At what thickness of a film with (001) faces does the ionisation energy of AlN (rock salt) come to 4.942 eV? A result within 0.008 eV is accepted, and each run is made with PBEsol in Quantum ESPRESSO 7.5. It is assumed that runs are possible at 6.1, 10.1, 14.2 and 18.2 Å and at no other settings.

The first run, at 18.2 Å, gives 4.796 eV.

The first run is made at an extreme setting and yields a value that is too low. The remaining settings all lie on one side of it, so 10.1 Å is chosen next. The result is 4.862 eV.

Since the last step did not go far enough, 6.1 Å is tried next, in the same direction. The result is 4.947 eV.

This value is accepted, as it lies within the tolerance of the target.

The table below lists the runs described above, in the order in which they were performed.

| thickness (Å) | ionisation energy (eV) |
|---|---|
| 18.2 | 4.796 |
| 10.1 | 4.862 |
| 6.1 | 4.947 |